# Which pressure gives the target change in volume per atom for Mg2Si (antifluorite)

To find out which pressure brought the change in volume per atom of Mg2Si (antifluorite) to -8.4 % (within 0.3 %), I did a series of calculations in VASP 6.6.1 with r2SCAN. Runs were possible at 1.5, 3, 4.5 and 6 GPa and at no other settings.

My first run was at 3 GPa. It gave -4.5 %. This was too high. With only one result I could not tell which way to move, so the second run was at 4.5 GPa, giving -6.5 %. A linear estimate from the previous two points gave about 5.9 GPa. I ran the nearest available setting, 6 GPa, which gave -8.2 %. The result was within the tolerance, which ended the search after three runs.